Calculations with PBEsol, carried out in VASP, are used to find the biaxial strain in the (001) plane at which Ti2NbVSi4 (Pmmm) has a mean nearest-neighbour distance of 2.5358 Å, to within 0.0003 Å. At settings other than -3, -1.5, 0, +1.5 and +3 %, no runs could be done.

Starting at 0 %, one obtains 2.5377 Å. The result exceeds the target, and one run alone does not show which way the setting should change. A second run at -3 % gives 2.5499 Å. The result moved away from the target. A run on the other side, at +3 %, yields 2.5351 Å. The runs at 0 % and +3 % lie on either side of the target, and +1.5 % is chosen between them. The calculation gives 2.5358 Å. The result therefore agrees with the target of 2.5358 Å within the tolerance, and no further run is needed.